We look for the biaxial strain in the (001) plane at which the volume per atom of In2BP3 (I-4m2) reaches 19.166 Å³, within 0.040 Å³, and answer this with PBEsol calculations in Quantum ESPRESSO. At present the workflow accepts just the settings -3.6, -2.4, -1.2 and 0 %.

The first run, at -2.4 %, gives 19.442 Å³.
The last run leaves the value too high. It is known that stretching a crystal usually gives it more volume. Accordingly, the next run takes -3.6 %, giving 19.144 Å³.
This lies within the tolerance, and the search closes after two runs.
An interpolation between the runs puts the exact value of 19.166 Å³ at about -3.51 %.